The task was to find the thickness of a film with (10-10) faces that brought the mean nearest-neighbour distance of PbSnS2 (R-3m) to 2.7243 Å, within 0.0040 Å. Each run was a PBE calculation done in SIESTA 5.4.2. We could only run calculations at 3.6, 4.8, 6 and 7.3 Å, so we limited the search to these settings.

As a starting point we chose 6 Å. The result was 2.6885 Å.

The value was below the target, but a single run did not show the direction to move in. We tried 7.3 Å next and got 2.7219 Å.

That was close enough, and the search ended here.